# Adjusting the strain along [001] under uniaxial stress to reach a set band gap in Mg2C (antifluorite)

To establish the strain along [001] under uniaxial stress that gives Mg2C (antifluorite) a band gap of 0.70 eV (tolerance 0.01 eV), a series of LDA calculations was performed with GPAW. Runs are available at -3.6, -2.4, -1.2 and 0 % and at no other settings.

We began at -2.4 %, which yielded 0.64 eV. The result lies below the target. To establish the trend, a second point was calculated at -3.6 %, giving 0.58 eV. From a linear estimate through the last two runs, the target should be reached at roughly -1.2 %. At -1.2 %, the closest accessible setting, the value was 0.70 eV. With this value inside the tolerance, the search was concluded.